Objective: find the thickness of a film with (10-10) faces at which the minimum direct gap of CdTe (wurtzite) reaches 1.86 eV, within 0.03 eV. Method: HSE03 calculations in VASP. Structural relaxation was done separately, with PBEsol, prior to these calculations. Runs are available only at the following settings: 4, 7.9, 11.9 and 15.9 Å.

A first calculation at 7.9 Å returns 2.01 eV. This is above the target. One run does not show which direction to go, so a second run is made at 11.9 Å. It gives 1.88 eV. This satisfies the tolerance, so no further runs are needed. Total: two runs.